We look for the biaxial strain in the (11-20) plane that brings the density of CuScO2 (R-3m) to 4.387 g/cm³, allowing a deviation of 0.010 g/cm³. The runs are PBEsol calculations carried out in SIESTA 5.4.2. Calculations are available only at 0, +1.5, +3 and +4.5 %, so the answer has to be chosen from among these settings.

At 0 %, the first run gives a value of 4.637 g/cm³. We know that stretching a crystal usually lowers its density. With the value so far too high, this tells us to continue with +1.5 %, and that run yields 4.556 g/cm³. Drawing a straight line through the last two results, we expect the target near +4.6 %. We therefore run at +4.5 %, the closest available setting, and obtain 4.381 g/cm³. With this result inside the tolerance, the search is finished.